## Which biaxial strain in the (0001) plane gives TlSe (P6_3/mmc) the volume per atom we want?

I want the volume per atom of TlSe (P6_3/mmc) to come to 34.410 Å³, within 0.040 Å³, and I search for the biaxial strain in the (0001) plane that achieves this with PBE calculations in GPAW. Runs are available at -0.5, 0, +0.5 and +1 % and at no other setting.

I start at 0 % and get 34.143 Å³. The current result is too low. I use the fact that stretching a crystal usually gives it more volume to choose the side, and run +1 %. The result is 34.612 Å³. Drawing a straight line through the last two results, I expect the target near +0.57 %. I run the closest available setting, +0.5 %, and get 34.389 Å³. This is within the tolerance of the target, so I stop here after three runs.